Among 9 crystals of space group P4/mmm that contain oxygen, a crystal is sought whose Young's modulus is 159.4 GPa, to within 5.0 GPa. For this purpose the Young's modulus is calculated candidate by candidate with PBE using VASP.

For each candidate, the formation energy has already been calculated. The values are given below.

| candidate | formation energy (eV/atom) |
|---|---|
| Na6IBrO2 | −1.36 |
| SrCaSn2O6 | −2.12 |
| Mg2ZrSnO6 | −2.01 |
| CaCuO2 | −1.79 |
| Mg2ZrHfO6 | −2.58 |
| CaTi2SnO6 | −2.66 |
| SrTiAl2O6 | −2.61 |
| SrHfAl2O6 | −2.92 |
| RbNaTa2O6 | −2.61 |

For crystals of space group P4/mmm that contain oxygen, a higher formation energy has mostly been found to go with a lower Young's modulus in earlier results, and the choice of the next candidate is guided accordingly.

1. The first candidate is SrCaSn2O6, for which a Young's modulus of 209.4 GPa is obtained.
2. A crystal with a higher formation energy is needed because the last value is too high. The choice falls on CaCuO2 (formation energy −1.79 eV/atom), which gives 159.0 GPa.

This crystal is therefore the one that was sought, and the search ends.